### Finding the right biaxial strain in the (010) plane for the mean nearest-neighbour distance of HfTi3Si3Ge (Pm)

The question was at which biaxial strain in the (010) plane the mean nearest-neighbour distance of HfTi3Si3Ge (Pm) reaches 2.5131 Å, to within 0.0010 Å. I've tried to answer it with PBEsol calculations in VASP 6.6.1. Bear in mind that the only settings available for runs are -1.6, -0.8, 0, +0.8 and +1.6 %.

I started at +0.8 %, which gave 2.5187 Å. So far the value had come out too high. As stretching a crystal usually moves its atoms apart, the sensible next step was 0 %, and that run gave 2.5154 Å. A straight line through the last two runs reaches the target at about -0.56 %. The nearest available setting is -0.8 %, which gave 2.5100 Å. So the search ends without a match. The target, 2.5131 Å, falls between the results for the neighbouring settings -0.8 % and 0 %, and neither is within the tolerance. The closest result is 2.5154 Å, for 0 %. On a straight line between the two, the target would be met at about -0.34 %.